We now use CP2K and PBE+D3(BJ) to find out at what biaxial strain in the (0001) plane the minimum optical phonon frequency of GaInP2 (R3m) comes to 91.42 cm⁻¹, allowing a tolerance of 1.00 cm⁻¹. Only the following settings are available for the runs: -1.5, 0, +1.5 and +3 %.

At 0 %, the first run comes out at 86.88 cm⁻¹. The value is too low, but with only one run we do not yet know which direction to take. A second run at +1.5 % gives 78.62 cm⁻¹. Fitting a straight line to the last two runs puts the target at about -0.8 %. Running at the nearest available setting, -1.5 %, we obtain 91.81 cm⁻¹. This is near enough to 91.42 cm⁻¹, so we stop after three runs.

For reference, here are all of the runs from this example, in the order we made them.

| strain (%) | min. optical phonon at Γ (cm⁻¹) |
|---|---|
| 0 | 86.88 |
| 1.5 | 78.62 |
| -1.5 | 91.81 |